This entry records a search for the biaxial strain in the (001) plane at which CaZrC4 (P-1) attains a density of 3.709 g/cm³ to within 0.005 g/cm³, using MACE-MPA-0 in MACE. Calculations for this entry are available only at 0, +1.2, +2.4 and +3.6 %.

The opening run is made at +1.2 % and comes out at 3.764 g/cm³. Given that stretching a crystal usually lowers its density, a result that is too high calls for a move toward +2.4 %. The run there gives 3.735 g/cm³. Taking a straight line through the previous two runs, the target falls at about +3.5 %, and the closest setting that can be used, +3.6 %, produces 3.707 g/cm³. This result lies within the tolerance, and the search ends.

The runs described above are listed in the table below in the order in which they were made.

```
strain (%)  density (g/cm³)
1.2                   3.764
2.4                   3.735
3.6                   3.707
```